For Li4Nb3Mn3Te2O16 (Cm), the strain along [010] under uniaxial stress is varied until the volume per atom comes to 12.212 Å³, within 0.010 Å³. The calculations use r2SCAN in the unnamed code. The choice of setting is restricted to -2.4, -1.2, 0, +1.2 and +2.4 %.

Starting at -1.2 % gives 12.272 Å³.

Value too high. The correction follows from the fact that stretching a crystal usually gives it more volume, so -2.4 % is run next and gives 12.211 Å³.

This matches the target within tolerance. Two runs in total.